At what biaxial strain in the (001) plane is the in-plane stress of CoNi5 (C2/m) -5.2 GPa, to within 1.0 GPa? We find out with PBEsol calculations in VASP 6.6.1. Runs are possible only at -2, -1, +1 and +2 %.

Starting at -2 %, the calculation returns -11.0 GPa. The current result is too low. It is known that more stretching needs more tensile stress. This points to +1 %, which gives 4.6 GPa. A straight line through the last two runs reaches the target near -0.9 %. The nearest available setting is -1 %, which gives -5.2 GPa. With this result inside the tolerance, the search ends. It takes three runs in all.